Our aim is a mean nearest-neighbour distance of 2.2948 Å for Ti2GaC (P6_3/mmc), within 0.0020 Å. The setting to vary is the shear strain between [0001] and [11-20], and each run is a PBE calculation in SIESTA. Runs can be done at 0, +1.8, +3.6 and +5.4 %, but not at any setting in between or beyond.

We start at 0 % and get 2.3009 Å. The first run used the setting at one end of the range, and its value came out too high. That leaves only settings on one side, so the next run uses +3.6 %. It gives 2.2796 Å. A linear estimate from the last two runs points to about +1.0 %. We use +1.8 %, the nearest setting we can run, and obtain 2.2898 Å. The search ends without a match. The neighbouring settings 0 % and +1.8 % give results on either side of 2.2948 Å, and neither falls within the tolerance. Closest is +1.8 %, at 2.2898 Å. Drawing a straight line between them puts the target at roughly +1.0 %.